Task: find the biaxial strain in the (001) plane at which the minimum direct gap of Si2N2O (Cmc2_1) reaches 6.36 eV, within 0.02 eV. Calculations use HSE06@PBE in GPAW. All structures were first relaxed with PBEsol and then used as input. The search is confined to 0, +1, +2 and +3 %, since runs are possible at these settings only.

The first run, at 0 %, gives 6.50 eV. Setting +2 % was chosen next. The first run, at the end of the available range, had given a value above the target, which leaves only settings on one side. The run with +2 % gives 6.22 eV. By a linear estimate the target lies at about +1.0 %. The nearest setting, +1 %, is run next and gives 6.36 eV. The search ends here, since the result is close enough to the target. Total: three runs.